Search log for Sr3ZrTi2O9 (P4/mmm): which biaxial strain in the (001) plane gives a density of 5.189 g/cm³, with a tolerance of 0.020 g/cm³? Each point is a rigid-ion Morse calculation in LAMMPS 22 Jul 2025. We can run at -3, -1.5, 0, +1.5 and +3 %, with nothing in between.

Starting point 0 % yields 5.081 g/cm³. With the value too low and the fact that stretching a crystal usually lowers its density, -3 % is the next setting to run. It yields 5.280 g/cm³.

Drawing a straight line through the two latest results puts the target at about -1.6 %, so -1.5 % is used as the nearest available setting. Result: 5.181 g/cm³. This meets the tolerance. Search finished.

Runs so far, in chronological order:

```
strain (%)  density (g/cm³)
0                     5.081
-3                    5.280
-1.5                  5.181
```